The task was to find the strain along [0001] under uniaxial stress at which the density of NiO2 (CdI2 type) reached 5.224 g/cm³, within 0.010 g/cm³. This was answered with calculations using r2SCAN+D3(BJ) in the unnamed code. Only the settings -3, -1.5, 0, +1.5 and +3 % were accessible to the calculations.

The search began with a run at 0 % and a result of 5.146 g/cm³. Because stretching a crystal usually lowers its density, a value that was too low pointed towards -3 %. The run at -3 % gave 5.290 g/cm³. A straight line through the last two runs reached the target at about -1.6 %. The nearest available setting was -1.5 %, which gave 5.218 g/cm³. This was close enough to the target, and we stopped the search at that point.

Below, the runs are listed in the order they were made.

| strain (%) | density (g/cm³) |
|---|---|
| 0 | 5.146 |
| -3 | 5.290 |
| -1.5 | 5.218 |